The question is which of 9 films that contain magnesium reaches a minimum direct gap of 1.3 eV, within 0.1 eV. We answer it by calculating one candidate after the other with r2SCAN in VASP 6.6.1. Earlier calculations give the following values of mean nearest-neighbour distance for the candidates.

| candidate | crystal structure | film | mean nearest-neighbour distance (Å) |
|---|---|---|---|
| MgS2(11-20) | R-3m | 5.9 Å | 2.22 |
| MgPb2Te2Se(110) | I4mm | 6.3 Å | 2.83 |
| MgC2(001) | I4/mmm | 16.9 Å | 1.57 |
| MgZnO2(010) | Pmc2_1 | 5.6 Å | 1.89 |
| MgTiO3(001) | C2/m | 12.7 Å | 1.90 |
| Mg2Ge(111) | antifluorite | 7.3 Å | 2.71 |
| Mg2Sn(111) | antifluorite | 15.7 Å | 2.89 |
| Mg2SeS(100) | Pmmn | 7.5 Å | 2.47 |
| MgSb2O6(100) | P4_2/mnm | 4.7 Å | 1.93 |

Among films that contain magnesium, a larger mean nearest-neighbour distance has mostly gone together with a smaller minimum direct gap in earlier results, and this guides our choice.

The first candidate is MgC2(001), and its minimum direct gap comes out as 2.6 eV.

This is too high, so we turn to a crystal with a larger mean nearest-neighbour distance: Mg2Ge(111), whose mean nearest-neighbour distance is 2.71 Å. It gives 1.2 eV.

At 1.2 eV, Mg2Ge(111) meets the target of 1.3 eV. This ends the search after two runs.